At which biaxial strain in the (001) plane does the minimum direct gap of ZnGeP2 (I-42d) reach 1.786 eV, within 0.007 eV? Calculations with r2SCAN in VASP answer this. Keep in mind that the crystal can be computed at -3, -2, -1 and 0 % only.

At 0 %, the first calculation gives 1.632 eV. Next comes -1 %, which gives 1.738 eV. It is chosen because the first run, made at the extreme setting, gave a value that was too low, so only settings on the opposite side are left to try.

The last step went the right way but not far enough, so the next run is at -3 %, further on. It gives 1.802 eV. With the target somewhere between the results at -3 % and -1 %, the next setting is -2 %, lying between them. This gives 1.768 eV. No setting meets the target. The target of 1.786 eV falls between the results for -3 % and -2 %, two neighbouring settings, yet both miss it by more than the tolerance. The nearest result comes from -3 %, at 1.802 eV, and a straight line between the two gives roughly -2.5 %.